Goal: a band gap of 1.674 eV for W2MoS6 (single layer), within 0.020 eV, by varying the strain along a shortest lattice vector under uniaxial stress. All runs use GFN1-xTB in tblite. Each run must use one of the following settings: 0, +1.2, +2.4 and +4.8 %.

Starting at +4.8 %, the result is 1.426 eV. The first run used an end of the available range and gave a value below the target. Only settings on one side remain, so +1.2 % is run next. It gives 1.735 eV.

The last two runs give a linear estimate of about +1.9 %, so the next run is at +2.4 %, the nearest available setting. It gives 1.629 eV. The results for +1.2 % and +2.4 % bracket 1.674 eV, and no setting lies between them. Both miss the tolerance. +2.4 % is the closer, at 1.629 eV. A straight line through the two results crosses the target at about +1.9 %.